## Screening crystals that contain lanthanum by band gap

Among 10 crystals that contain lanthanum, we look for a band gap of 3.395 eV, within 0.200 eV. Calculations with PBE in VASP 6.6.1 test the candidates one after another. We start from earlier calculations. They give the following volume per atom for the candidates.

```
candidate  structure  volume per atom (Å³)
La2NiO4         Cmce                13.720
KLaPdO3         C2/m                16.555
LaNiPt4         Cmmm                18.075
La2TiVO6      P4/mmm                12.175
LaScO3          C2/m                14.376
LaLuTa2O8         P2                13.237
LaYAl2O6        Imm2                10.806
LaZn2Al2       P-3m1                22.885
Li2LaCd      Heusler                23.393
LaScAl2O6      P-3m1                12.116
```

We can use a trend here. Earlier results for crystals that contain lanthanum show that the band gap is mostly smaller where the volume per atom is larger. This points to the next candidate.

The first candidate is LaNiPt4. Its band gap comes out at 0.000 eV. That is too low. So a crystal with a smaller volume per atom comes next: LaYAl2O6, whose volume per atom is 10.806 Å³. It gives 4.181 eV. By a straight line through the last two points, the target needs a volume per atom near 12.173 Å³. La2TiVO6 is closest, at 12.175 Å³, and gives 0.000 eV. Next comes a linear estimate: a volume per atom of about 11.063 Å³. That points to LaScAl2O6, whose volume per atom is 12.116 Å³. It gives 3.504 eV. Close enough. This is the crystal with a result near 3.395 eV, and no more candidates are needed.